Question: what strain along [0001] under uniaxial stress gives BeO (wurtzite) a minimum direct gap of 7.42 eV, within 0.01 eV? Runs at several settings with PBEsol in VASP answer it. The available settings are -1.6, -0.8, 0, +0.8 and +1.6 %. Runs at other values are not possible.

A first calculation at 0 % gives 7.47 eV.

That is higher than wanted, but from one run the direction is unclear. A run at -0.8 % gives 7.49 eV.

The linear estimate from the last two runs is about +2.00 %. The nearest setting that can be used is +1.6 %. It gives 7.32 eV.

With the target between the values at 0 % and +1.6 %, the next calculation is at +0.8 %. It gives 7.42 eV.

With this, the target 7.42 eV is met within the tolerance. The search is complete.